The aim here is to find the pressure at which Zn2Cd3HgTe6 (P3m1) attains a change in volume per atom of -11.6 %, to within 0.4 %. The answer comes from calculations with PBE, run in VASP. Calculations are available only at the following settings: 1.5, 3, 4.5 and 6 GPa.

An initial run is made at 1.5 GPa, and it gives -3.7 %. Since the first run already used an extreme setting and its result came out too high, there was no choice about the direction of the next step. That step was 3 GPa, with a result of -6.7 %. A straight line through the last two runs reaches the target at about 5.4 GPa. The nearest available setting is 6 GPa, which gives -11.6 %. The result falls within the tolerance, which concludes the search.